## A crystal with the target ionisation energy among films that contain silicon

This section describes how I searched 11 films that contain silicon for an ionisation energy of 7.96 eV (within 0.10 eV), computing the ionisation energy for each candidate in turn with PBEsol in GPAW. Each candidate's band gap was already available from earlier calculations. I list them here.

| candidate | crystal structure | film | band gap (eV) |
|---|---|---|---|
| Si3GeO8(010) | Immm | 9.0 Å | 3.0 |
| Si2Ge(010) | Imma | 17.5 Å, H-capped | 0.6 |
| SiO2(010) | Pna2_1 | 7.1 Å | 3.7 |
| ZrSiC2(10-10) | P6_3mc | 14.2 Å | 0.2 |
| Si4GeSn(010) | Imm2 | 8.0 Å, H-capped | 0.8 |
| Al4SiO8(001) | C2/m | 14.8 Å | 2.6 |
| SiGe2C(11-20) | P3m1 | 8.8 Å | 0.0 |
| SiSn(0001) | P6_3/mmc | 13.8 Å, H-capped | 0.4 |
| Si2Ge3Sn(010) | Imm2 | 6.1 Å, H-capped | 0.9 |
| Si2Ge2SnC(11-20) | P3m1 | 3.8 Å | 0.6 |
| Si3Ge2Sn(11-20) | P3m1 | 8.0 Å, H-capped | 1.1 |

In earlier results for films that contain silicon, the ones whose band gap is larger mostly have an ionisation energy that is higher. This trend, which I apply only within films that contain silicon, guided the choice.

The first candidate is Si3Ge2Sn(11-20), whose ionisation energy comes out as 4.56 eV. The value is below the target. Moving to a larger band gap, I calculated SiO2(010), whose band gap is 3.7 eV, and found 8.00 eV. With this result, the crystal meets the target value 7.96 eV, and no further candidates were needed.